## Tuning the minimum direct gap of Sr2TiPbO6 (Amm2) by pressure

We run VASP 6.6.1 with HSEsol at several values of the pressure until the minimum direct gap of Sr2TiPbO6 (Amm2) lies within 0.03 eV of 3.01 eV. We first relax all structures with PBE and then run the calculations on them. Runs are possible only at 0, 3, 6, 9 and 12 GPa, and the search therefore stays within this set.

We begin with a run at 0 GPa. It gives 2.81 eV.

The first run uses the outermost setting and returns a value that is too low, so every remaining candidate lies on one side of it. The next run uses 3 GPa and gives 3.01 eV. This is close enough to the target of 3.01 eV, and the protocol ends after two runs.